Pressure needed for a given minimum direct gap in AlN (zinc blende)

At which pressure does AlN (zinc blende) reach a minimum direct gap of 5.22 eV, within 0.02 eV? Runs with LDA in the unnamed code answer this. The grid of settings is fixed at -2, -1, 0, 0.9, 2.1, 9, 15, 22.5 and 30 GPa, so every run has to use one of these.

The starting run, at 0 GPa, yields 4.39 eV. The value is below target. To find the direction, a second run at 9 GPa gives 4.75 eV. Drawing a line through the last two results gives about 20.75 GPa. At 22.5 GPa the result is 5.18 eV. Continuing past the last setting, 30 GPa gives 5.22 eV. That meets the target of 5.22 eV within tolerance. Search closed after four runs.